Sought here is the pressure at which Ca2TiSnO6 (Pmm2) attains a mean nearest-neighbour distance of 2.0095 Å, within 0.0010 Å, as calculated with PBEsol in VASP. For this search, the permitted settings are 0, 4, 8 and 16 GPa and no others.

A first run at 0 GPa results in 2.0120 Å. It is known that pressure usually brings the atoms closer together. As the current value is too high, the next setting is 4 GPa, and it gives 2.0064 Å. No setting reaches the target. The results for the neighbouring settings 0 GPa and 4 GPa lie on either side of 2.0095 Å, but neither is within the tolerance. Closest is 0 GPa, at 2.0120 Å. A straight line between the two results crosses 2.0095 Å at about 1.8 GPa.